## Pressure and the lattice parameter c of MgCdSn2O6 (R3)

This section determines the pressure at which the lattice parameter c of MgCdSn2O6 (R3) reaches 13.92 Å, within 0.03 Å. The question is answered by calculations with PBEsol in VASP 6.6.1. Results can be obtained at 0, 2.5, 5 and 10 GPa, and at no other settings.

The first run, at 0 GPa, gives 14.43 Å. It is known that pressure usually shortens the lattice parameters. As the value at this stage is too high, the search proceeds to 5 GPa, which gives 14.16 Å.

The last two runs, joined by a straight line, indicate the target at roughly 9.4 GPa. The closest setting that can be used is 10 GPa, where the result is 13.92 Å. The result is therefore close enough to the target of 13.92 Å, and the search ends after three runs.

For reference, the runs are tabulated below in the order of their execution.

```
pressure (GPa)  c (Å)
0               14.43
5               14.16
10              13.92
```